### Crystals that contain indium with a prescribed mean nearest-neighbour distance

This entry seeks, among 15 crystals that contain indium, one with a mean nearest-neighbour distance of 2.622 Å, within 0.040 Å. The mean nearest-neighbour distance is calculated for one candidate at a time with SevenNet-0 in SevenNet. The mean atomic mass of each candidate is already known:

```
candidate        structure  mean atomic mass (u)
In6SbAsP4               Cm                  84.1
ZnIn4HgO8            F-43m                  60.9
Ga2In5As6P             R3m                  85.3
AlIn2Sb3                Cm                 103.7
Hf6In5            P6_3/mmc                 149.5
YIn3N4               Pm-3m                  61.2
AlInO3              I4/mcm                  38.0
TiIn3                 Imm2                  98.1
AlGaIn2As2P2            Pm                  67.3
Zn2InAgSe4           I-42m                  83.7
In7Ag4Sb               R3m                 113.1
La2InNi2            P4/mbm                 102.0
Al3In5P8               R3m                  56.4
Al3GaIn2P2N4            P1                  41.5
In4Ni5Cu2Ag2Pd3         Cm                  88.4
```

Within crystals that contain indium, earlier results link a higher mean atomic mass to a larger mean nearest-neighbour distance in most cases, which guides the choice of candidates.

A first calculation, for Al3GaIn2P2N4, yields 2.049 Å.

Since the result falls short of the target, TiIn3 follows, its mean atomic mass being higher at 98.1 u. The result is 2.967 Å.

Linear estimate: a mean atomic mass near 76.8 u. The closest remaining candidate is Zn2InAgSe4, at 83.7 u, with a result of 2.544 Å.

From a linear estimate the target lies near a mean atomic mass of 86.4 u. Among the candidates left, Ga2In5As6P at 85.3 u is closest. It returns 2.580 Å.

The value is below the target. A candidate with a higher mean atomic mass, In4Ni5Cu2Ag2Pd3 at 88.4 u, gives 2.641 Å.

The search ends here, since this crystal meets the target of 2.622 Å.